For Mo2Te3Se (P3m1), we look for the biaxial strain in the (0001) plane that brings the minimum direct gap to 1.149 eV, within 0.020 eV. The runs are done with HSE06@PBE in GPAW 26.7.0. Before these calculations, all structures were relaxed with a different method, rev-vdW-DF2. Runs can only be done at -1.2, 0, +1.2 and +2.4 %. Nothing in between is available.

At 0 %, the first calculation yields 1.369 eV. The first value lies above the target. Which way to move is not yet known, so a second run follows at +2.4 %, with 1.156 eV. The target of 1.149 eV is met within the tolerance, and the search finishes after two runs.